### Finding the biaxial strain in the (10-10) plane that gives SiGe (P3m1) a chosen density

The task was to set the biaxial strain in the (10-10) plane so that SiGe (P3m1) had a density of 3.95 g/cm³, within 0.01 g/cm³. Calculations with PBEsol in GPAW answered it. The available settings were -1, 0, +1 and +2 %. No others could be used.

We started at 0 %. The result was 3.90 g/cm³. So far the result was too low. It is known that stretching a crystal usually lowers its density. That pointed to -1 % as the next setting. The run gave 3.95 g/cm³. The target was 3.95 g/cm³, and this result fell within the tolerance. The search ended.